**Lattice parameter a of Nb2VSi5Ge (I4mm) as a function of pressure**

The lattice parameter a of Nb2VSi5Ge (I4mm) depends on the pressure. The setting at which it reaches 3.2021 Å, within 0.0030 Å, is located here by calculations with PBE in VASP. It should be understood that results can be obtained solely at 0, 3, 6 and 9 GPa.

The initial run is made at 0 GPa. It gives 3.2602 Å. The next run uses 3 GPa and gives 3.2389 Å. This setting was chosen because the value so far was too high, and pressure usually shortens the lattice parameters. According to a straight line through the last two points, the target lies at about 8.2 GPa. Of the available settings, 9 GPa is nearest. It yields 3.2011 Å. This result agrees with the target of 3.2021 Å within the tolerance, and the search ends after three runs.